This search runs through 11 crystals of space group Pnma one at a time, calculating the density with PBE in the unnamed code, until one gives 6.62 g/cm³ within 0.20 g/cm³. Candidates, with their mean atomic mass as already known:

| candidate | mean atomic mass (u) |
|---|---|
| LiMnAsO4 | 28.69 |
| DyMnSi | 81.84 |
| HfSi | 103.29 |
| GdScO3 | 50.04 |
| TiNiGe | 59.73 |
| PtGe | 133.86 |
| ZrSi | 59.65 |
| MnB | 32.87 |
| BaCl2 | 69.41 |
| SrZnO2 | 46.25 |
| TiSi | 37.98 |

The choice of the next candidate follows a trend from earlier results for crystals of space group Pnma: where the mean atomic mass is higher, the density is mostly higher as well. Run 1: PtGe, with a density of 13.17 g/cm³. The result exceeds the target. Next comes TiNiGe, whose mean atomic mass is lower at 59.73 u. Result: 7.07 g/cm³. Linear estimate from the last two results: a mean atomic mass of about 54.26 u. The closest remaining candidate is GdScO3, at 50.04 u. Result: 6.52 g/cm³. The target is met by GdScO3, at 6.52 g/cm³, after three runs.